Which of the 8 crystals of two elements has an elastic constant C12 of 16 GPa, within 3 GPa? To answer this, candidates were calculated one after another with PW91 in GPAW. Prior calculations have established the mean nearest-neighbour distance of all the candidates, and we summarise them as follows.

| candidate | structure | mean nearest-neighbour distance (Å) |
|---|---|---|
| SnTe | rock salt | 3.20 |
| YSe | rock salt | 2.88 |
| SnS | rock salt | 2.92 |
| ZnTe | zinc blende | 2.67 |
| SnSe | rock salt | 3.02 |
| HgO | zinc blende | 2.29 |
| InN | wurtzite | 2.18 |
| LiAl3 | Cu3Au type | 2.85 |

Earlier data for crystals of two elements suggest that the mean nearest-neighbour distance and the elastic constant C12 vary in opposite directions: where the mean nearest-neighbour distance is larger, the elastic constant C12 is mostly lower. The choice of candidates followed this pattern. SnTe was calculated first, with an elastic constant C12 of 4 GPa. The result lies below the target. The next candidate, SnSe, has a smaller mean nearest-neighbour distance (3.02 Å) and gave 12 GPa. A straight line through the last two results places the target at a mean nearest-neighbour distance of about 2.93 Å. Of the remaining candidates, SnS (2.92 Å) comes closest, and it gave 16 GPa. As the value lies within the tolerance, this is the crystal sought, found after three runs.